We want the biaxial strain in the (0001) plane at which ScInN2 (R-3m) has a minimum direct gap of 2.33 eV. A deviation of up to 0.03 eV is acceptable. The calculations use PBEsol in VASP 6.6.1. Runs are available only at 0, +1.2, +2.4 and +3.6 %.

We begin at 0 %. The result is 2.52 eV. The first run used an extreme setting. Its value is too high. Only settings on one side remain. The next run uses +2.4 %. It gives 2.12 eV.

The last two runs define a straight line. That line hits the target at roughly +1.1 %. The run at +1.2 %, the nearest setting, gives 2.33 eV. This falls within the tolerance. No further runs are needed.

The table lists every run described above, in the order in which it was made.

| strain (%) | minimum direct gap (eV) |
|---|---|
| 0 | 2.52 |
| 2.4 | 2.12 |
| 1.2 | 2.33 |